Using HSE06 in VASP 6.6.1, I searched for the thickness of a film with (110) faces at which Mg3BN3 (P4/mmm) has a minimum direct gap of 2.005 eV, within 0.030 eV. The available runs are at 4.4, 6.5, 8.7 and 10.9 Å, and computing at any other setting was not possible.

First try: 6.5 Å, which gives 2.164 eV. That is too high, and one run doesn't show which way to go, so the second run is at 8.7 Å. It gives 2.009 eV. That matches 2.005 eV within tolerance, so the search is done.